# Finding the biaxial strain in the (111) plane that gives Ge7C (P-43m) the volume per atom we want

Our goal here is a volume per atom of 21.052 Å³ for Ge7C (P-43m), within 0.050 Å³. We vary the biaxial strain in the (111) plane and calculate each setting with PBEsol in CP2K 2026.2. The settings we can actually compute are -1.6, -0.8, 0, +0.8 and +1.6 %, and that is the full list.

We start at 0 % and get 20.530 Å³. Right now we are too low. Here the physics helps: stretching a crystal usually gives it more volume. That points us to +0.8 %, which gives 20.781 Å³. A straight line through the last two runs hits the target at about +1.66 %. The nearest setting we can use is +1.6 %, and it gives 21.028 Å³. We are within the tolerance now, so we can stop. In total it takes three runs.